Adjusting share of In replaced by Al to reach a given mean nearest-neighbour distance in In5Sb2P3 (Cm)

This search finds the share of In replaced by Al for which In5Sb2P3 (Cm) reaches a mean nearest-neighbour distance of 2.473 Å, with a tolerance of 0.006 Å. Runs use PBEsol in VASP 6.6.1. Only the following settings are available for runs: 0, 40, 60, 80 and 100 %.

The first run, at 0 %, gives 2.601 Å.

The first run already used a setting at the end of the range, and its value came out too high. That leaves only the settings on one side of it, so the next run uses 60 %. It gives 2.470 Å.

That meets the target within the tolerance. The search stops here after two runs.

By interpolation, the setting for exactly 2.473 Å is about 58.6 %.